# Ionisation energy of ZnSiS3 (Cc) as a function of thickness of a film with (010) faces

Task: find the thickness of a film with (010) faces at which ZnSiS3 (Cc) has an ionisation energy of 6.022 eV, give or take 0.009 eV. Each run uses PBEsol in GPAW 26.7.0. Calculations can be run at 5.6, 11.1, 16.7 and 22.2 Å, and at no other setting.

We start at 22.2 Å. The result is 5.991 eV.

Starting at an extreme setting gave a value that was too low. Only one direction is now open. The next run uses 11.1 Å and returns 6.024 eV.

That is close enough to 6.022 eV. The search stops after two runs.